ScAlN2 (P4/mmm): determination of the thickness of a film with (110) faces required for a specified mean nearest-neighbour distance

The aim is to establish, by LDA calculations in Quantum ESPRESSO, the thickness of a film with (110) faces at which the mean nearest-neighbour distance of ScAlN2 (P4/mmm) equals 2.0473 Å to within 0.0008 Å. For this study, calculations are possible at 6.4, 8.5, 10.7 and 12.8 Å and at no other setting.

At 8.5 Å the result is 2.0491 Å. The result exceeds the target, but one run cannot show the trend. A second run at 10.7 Å gives 2.0624 Å. Wrong direction: the next run was therefore at 6.4 Å, on the opposite side, and gives 2.0472 Å. That is close enough to the target, and the search stops at this point.